Using PBEsol in Quantum ESPRESSO 7.5, we look for the biaxial strain in the (0001) plane that brings the density of Nb2CN (P-3m1) to 8.294 g/cm³, with a tolerance of 0.020 g/cm³. The available settings are limited to -1, 0, +1 and +2 %.

Starting at 0 %, the result is 8.241 g/cm³.
Our current value is too low, and stretching a crystal usually lowers its density. The search therefore moves to -1 %, which gives 8.359 g/cm³.
Here the search finds no suitable setting. Neighbours -1 % and 0 % give results on either side of 8.294 g/cm³, and both are outside the tolerance. The best we can do is 0 %, at 8.241 g/cm³. Interpolating in a straight line between the two results, the target would be reached at about -0.4 %.